# Locating the share of Ge replaced by C at which SiGe (wurtzite) reaches a target lattice parameter c

At which share of Ge replaced by C does the lattice parameter c of SiGe (wurtzite) reach 5.45 Å, within 0.07 Å? This is answered with PBEsol calculations in VASP. Runs are available only at 0, 25, 50, 75 and 100 %.

Starting at 0 %, the calculation gives 6.44 Å.

Run one sat at the edge of the available settings and came out too high. With one side left to search, 25 % is next. Result: 6.11 Å.

The last two runs, joined by a straight line, put the target near 75 %. The run at 75 %, the closest setting available, gives 5.47 Å.

This meets the target of 5.45 Å within tolerance, so no further runs are needed.